## Finding a crystal with a chosen maximum zone-centre phonon frequency without LO shift among crystals that contain tin

Using UPET 0.3.1 with PET-OMat-S, I determine which of 12 crystals that contain tin has a maximum zone-centre phonon frequency without LO shift of 431.3 cm⁻¹, to within 30.0 cm⁻¹, by calculating one candidate after another. The table lists the known mean atomic mass of each candidate.

| candidate | mean atomic mass (u) |
|---|---|
| SiSnPbC (P3m1) | 91.50 |
| NiCu2Ag3Sn2 (Amm2) | 93.35 |
| NiCuSnBi (P3m1) | 112.48 |
| ZnSnSeS (P3m1) | 73.78 |
| Rb2CdSnBr6 (P4/mmm) | 88.15 |
| VInSnC (P3m1) | 74.12 |
| Cs2SnPbI6 (P4/m) | 135.31 |
| TiV3SnC3 (P3m1) | 44.43 |
| HfSnC2 (P3m1) | 80.31 |
| Si3GeSn2 (Imm2) | 65.72 |
| Si3SnC2 (I-4m2) | 37.83 |
| Mg4SnTeSe4 (R3m) | 65.94 |

I guide the choice by a trend seen in earlier results for crystals that contain tin: those with a higher mean atomic mass mostly have a lower maximum zone-centre phonon frequency without LO shift. The first candidate is NiCu2Ag3Sn2, which gives 182.0 cm⁻¹. With the result below the target, I go to a lower mean atomic mass and calculate Mg4SnTeSe4 (65.94 u). It gives 297.1 cm⁻¹. Since the result falls short of the target, I choose TiV3SnC3, with a lower mean atomic mass of 44.43 u. It yields 592.8 cm⁻¹. Linear estimate from the last two results: the target at a mean atomic mass near 56.18 u. The closest remaining candidate is Si3GeSn2, with 65.72 u, and it yields 424.6 cm⁻¹. This crystal is the one I was looking for, so the search ends here.